This section finds the pressure that gives Ba2PbO4 (I4/mmm) a band gap of 1.50 eV, within 0.03 eV. All runs used LDA as implemented in GPAW. We took the structures from earlier relaxations with PBE. Only 0, 5, 10, 15 and 20 GPa are available as settings for the runs.

Starting at 5 GPa, we obtain 1.37 eV. The value falls short of the target. A second run at 10 GPa gives 1.49 eV. This meets the target within the tolerance. The search required two runs.